**Films that contain gallium: search for a crystal with the required band gap**

This record covers a search among 9 films that contain gallium for a band gap of 0.74 eV within 0.07 eV. The band gap of each candidate was calculated individually, using PBE in GPAW.

The table below records the mean nearest-neighbour distance of each candidate, as obtained in earlier calculations.

```
candidate         crystal structure    film  mean nearest-neighbour distance (Å)
ZnGa8Pt(010)                   C222  11.5 Å                                2.570
BaGa2As2(010)                P2_1/c   5.1 Å                                2.596
Ga3SbAs2(010)                  Imm2  12.6 Å                                2.526
Ga3InAs4(010)                    Cm   4.1 Å                                2.464
NaGaSe2(101)                 I4/mcm   4.9 Å                                2.593
Na2LiGaAs2(110)                Cmce   4.6 Å                                2.620
SrGa2In2(010)                  Imm2   4.9 Å                                2.867
CaGa3Si(100)                   I4mm   4.5 Å                                2.729
Al2Ga3As5(11-20)                R3m   4.1 Å                                2.430
```

Previous results for films that contain gallium had shown that a larger mean nearest-neighbour distance was mostly accompanied by a smaller band gap, and the next pick was based on this.

The search started with Ga3InAs4(010), which gave 1.81 eV. Since the value exceeded the target, Na2LiGaAs2(110) was chosen for its larger mean nearest-neighbour distance of 2.620 Å. The result was 0.81 eV. The requirement was met, and no further crystals were examined.